Which of the crystals that contain scandium reaches the wanted volume per atom?

This page follows a search among 11 crystals that contain scandium for a volume per atom of 12.35 Å³, within 0.30 Å³. Each candidate gets its own PBE calculation in VASP. For each candidate we already know the mean atomic mass, as listed below.

```
candidate     structure  mean atomic mass (u)
ScCrB2         P6_3/mmc                  29.6
Sc2PbSe4           Pnma                  87.6
Sc3Nb3Ni10B4       Amm2                  52.2
Li2ScVRh4          R-3m                  65.2
ScCuF4             R-3m                  30.7
ScBi3O6           P-3m1                  76.8
La2ScAlO6            R3                  44.6
Sc3AlIn2N6         P3m1                  39.6
Sm4ScCo5Ge5         R3m                  86.9
Sc3AlN4           P-43m                  27.2
ScMnB2         P6_3/mmc                  30.4
```

Among crystals that contain scandium, a higher mean atomic mass mostly goes with a larger volume per atom, according to earlier results. This guides which candidate we try.

We start with Sm4ScCo5Ge5, which gives 20.16 Å³. Too high, so we pick La2ScAlO6, with a lower mean atomic mass of 44.6 u, and get 13.64 Å³. A straight line through the last two results puts the target at a mean atomic mass of about 36.2 u. Of the crystals left, Sc3AlIn2N6 comes nearest, with 39.6 u. It gives 14.39 Å³. Sc3AlIn2N6 moves the result away from the target, which shows the limits of the mean atomic mass as a guide. Since the value is too high, we try ScCrB2, which has a lower mean atomic mass (29.6 u). It gives 11.61 Å³. From the last two points, a straight line gave about 32.3 u for the mean atomic mass at the target. ScCuF4, with 30.7 u, was nearest among those left and gave 12.28 Å³. That makes this crystal the one we want, and we stop here.